### Finding the biaxial strain in the (001) plane that gives Ti2CN (P4/mmm) a chosen density

We want to know at which biaxial strain in the (001) plane the density of Ti2CN (P4/mmm) comes to 5.18 g/cm³, allowing a deviation of 0.01 g/cm³. Calculations with GFN1-xTB in tblite give the answer. You may choose only among 0, +1, +2 and +3 %, since no other settings can be run.

The first run, at 0 %, gives 5.31 g/cm³. To correct a value that is too high, we use the fact that stretching a crystal usually lowers its density. This leads to +2 %, and the run gives 5.18 g/cm³. The run at +2 % gives 5.18 g/cm³, which is close enough to 5.18 g/cm³. In total, the search took two runs.